The task is to find, among 12 crystals that contain yttrium, a crystal whose elastic constant C12 is 104 GPa within 4 GPa. Each candidate is computed in turn with PBE in the unnamed plane-wave code. The mean nearest-neighbour distance of each candidate is known from earlier calculations and is listed in the table below.

| candidate | structure | mean nearest-neighbour distance (Å) |
|---|---|---|
| Y2O3 | Ia-3 | 2.263 |
| YGaIn2O6 | R3 | 2.084 |
| YIn2BN4 | I4/mmm | 1.877 |
| La2YAl3O9 | P-3m1 | 2.041 |
| YSe | rock salt | 2.885 |
| KYS2 | R-3m | 2.880 |
| YSb | rock salt | 3.102 |
| YSc4N5 | R-3m | 2.288 |
| YNbBe2Si2 | P-3m1 | 2.378 |
| Y2InPb5 | I4/mmm | 3.420 |
| YSc2AlN4 | R3m | 2.235 |
| YIn2N3 | P-3m1 | 2.386 |

Earlier results for crystals that contain yttrium show that those with a larger mean nearest-neighbour distance mostly have a lower elastic constant C12. This guides the choice of the next candidate.

To start, we take Y2InPb5, which gives 32 GPa. To bring the value up, the next candidate has a smaller mean nearest-neighbour distance: YIn2N3 (2.386 Å). It returns 98 GPa. The last two results, joined by a straight line, point to a mean nearest-neighbour distance of about 2.292 Å. Nearest among those left is YSc4N5 (2.288 Å), which yields 95 GPa. Here the rule of thumb fails: YSc4N5 lies further from the target, so more than mean nearest-neighbour distance matters. The search proceeds. As the value falls short of the target, the next candidate should have a smaller mean nearest-neighbour distance. This is YSc2AlN4, at 2.235 Å, which gives 121 GPa. To bring the value down, Y2O3 is calculated (mean nearest-neighbour distance 2.263 Å, larger): 103 GPa. That result matches the target of 104 GPa, and the search stops after five runs.